**Which of the crystals that contain cobalt meets the formation energy requirement**

Among 12 crystals that contain cobalt, we look for one whose formation energy equals −1.08 eV/atom within 0.05 eV/atom. VASP 6.6.1 calculates the formation energy at the r2SCAN level for one candidate at a time.

For each candidate, the mean nearest-neighbour distance is known from earlier calculations and appears in the following table.

| candidate | mean nearest-neighbour distance (Å) |
|---|---|
| CoPtSi2 (Pmc2_1) | 2.2883 |
| In2CoAg3O6 (C2/m) | 2.0144 |
| Co2B (Pnma) | 2.0609 |
| CoPd5Ge3 (Amm2) | 2.4378 |
| CoPdPtRu (Pmmm) | 2.7000 |
| AlCoCuW (P4mm) | 2.4634 |
| Co2NiRu2Si10 (R3m) | 2.3297 |
| CoPd3Te2SeS (P3m1) | 2.6043 |
| CoNi3Si4 (Pmc2_1) | 2.2579 |
| Co3Ni2Si10 (C2/m) | 2.2880 |
| Hf2Co (I4/mcm) | 2.6696 |
| Nb2Co3Ru (P6_3/mmc) | 2.5065 |

Earlier results show a trend within crystals that contain cobalt. A larger mean nearest-neighbour distance mostly comes with a higher formation energy, which points to the next candidate. Starting with AlCoCuW, we obtain 0.08 eV/atom. To bring the value down, we pick a crystal with a smaller mean nearest-neighbour distance, In2CoAg3O6 at 2.0144 Å. It gives −1.15 eV/atom. From the last two results, a linear estimate gives a mean nearest-neighbour distance of about 2.0400 Å. The closest candidate left is Co2B (2.0609 Å), which gives −0.11 eV/atom. The search ends without a match. The results so far and the search rule put the wanted crystal at a mean nearest-neighbour distance between 2.0144 Å and 2.0609 Å, but no untried candidate falls in that range. The closest result belongs to In2CoAg3O6, at −1.15 eV/atom.